# Search over biaxial strain in the (001) plane for a chosen maximum atomic spin moment of MnFe2 (C2/m)

The question is which biaxial strain in the (001) plane brings the maximum atomic spin moment of MnFe2 (C2/m) to 1.36 μB, within 0.01 μB. Each run uses PBEsol in GPAW. Only the settings -0.75, 0, +0.75 and +1.5 % are available for runs.

The search starts at +0.75 % and gets 1.40 μB. That is too high, and one run does not show which way to go. A second run at +1.5 % gives 1.44 μB.

The last two runs, joined by a straight line, point to about 0.00 %. 0 % is the closest available and gives 1.36 μB. The result lies within tolerance, and the search is complete after three runs.